## Controlling the lattice parameter a of Al2CoIr (P4/mmm) by share of Al replaced by Ga

For Al2CoIr (P4/mmm), we seek the share of Al replaced by Ga at which the lattice parameter a comes to 2.9501 Å within 0.0005 Å, using PET-OMat-S calculations in UPET. Calculations are available only at 0, 6.25, 12.5 and 25 %, so the answer must be chosen from these settings.

In the first run, at 25 %, the value obtained is 2.9592 Å. The opening run, at the outermost setting, returned a value that is too high. The remaining candidates all lie on one side of it, so 6.25 % follows, with a result of 2.9524 Å.

A further step in the same direction, to 0 %, gives 2.9501 Å, the last one having fallen short of the target. The result is within the tolerance, which ends the search after three runs.